Finding the thickness of a film with (110) faces that gives WSi2 (I4/mmm) a chosen density of states near the Fermi level

We want to find the thickness of a film with (110) faces at which WSi2 (I4/mmm) has a density of states near the Fermi level of 0.484 states/eV per atom, with a tolerance of 0.004 states/eV per atom. To do this, we run PBEsol calculations in Quantum ESPRESSO 7.5 at several settings. Runs were not possible at arbitrary settings. We could use 6.8, 9.1, 11.3 and 13.6 Å and no others.

At 11.3 Å, the starting point, the calculation yields 0.473 states/eV per atom.

This is too low, and a single run does not tell us which way to go. So we make a second run, at 6.8 Å, which gives 0.698 states/eV per atom.

The target lies between the results at 6.8 Å and 11.3 Å, so we next try 9.1 Å, which lies between them. It gives 0.484 states/eV per atom.

This meets the target within the tolerance, and the search stops here. All together, three runs were made.